# Identification of a crystal with a prescribed minimum direct gap among crystals that contain mercury

Calculations with SCAN in VASP are performed on one candidate at a time to find which of 11 crystals that contain mercury has a minimum direct gap of 2.9 eV, within 0.1 eV. The geometries used here had been obtained beforehand by relaxation with PBEsol.

The mean atomic mass is already known for each candidate and is listed in the following table.

\begin{tabular}{lrr}
\hline
candidate & structure & mean atomic mass (u) \\
\hline
Cs2HgS2O6 & R-3m & 57.0 \\
TiHgB2O6 & R-3 & 36.6 \\
Ta2Hg2O7 & Fd-3m & 79.6 \\
Zn3Cd3HgSe7 & R3m & 91.9 \\
BaHgTe2 & R-3m & 148.3 \\
Cd4HgTe5 & Cm & 128.8 \\
Cd4HgS5 & Cm & 81.1 \\
GaAgHg2S4 & Pmn2\_1 & 88.4 \\
HgS & P3\_221 & 116.3 \\
Hg2Pb2Te3Se & Pm & 159.7 \\
ZnCd2Hg2S5 & Imm2 & 85.2 \\
\hline
\end{tabular}

The choice of candidates was guided by earlier results for crystals that contain mercury, according to which those with a higher mean atomic mass mostly show a smaller minimum direct gap.

The first crystal examined is BaHgTe2, and its minimum direct gap is 0.4 eV. This result is too low, so a crystal with a lower mean atomic mass is taken next: Cs2HgS2O6, with a mean atomic mass of 57.0 u. It gives 2.3 eV. The value is too low, and TiHgB2O6, having a lower mean atomic mass of 36.6 u, is therefore examined. It gives 2.9 eV. The target of 2.9 eV is reached within the tolerance, and the search was completed after three runs with this crystal.